Finding the strain along [010] under uniaxial stress that gives Ba2YTaF12 (C222) its target uniaxial stress

At which strain along [010] under uniaxial stress does the uniaxial stress of Ba2YTaF12 (C222) come to -0.379 GPa, within 0.070 GPa? We answer this with PBEsol runs in VASP. We can run the calculations only at -2, -1, +1 and +2 %.

We start at +1 % and get 0.362 GPa. We know that more stretching needs more tensile stress. With the value too high, the next setting is -2 %, and it returns -0.739 GPa. From the last two runs a straight line gives roughly -1.0 %. We take -1 % as the nearest setting. Result: -0.389 GPa. That is within the tolerance. The search takes three runs in total.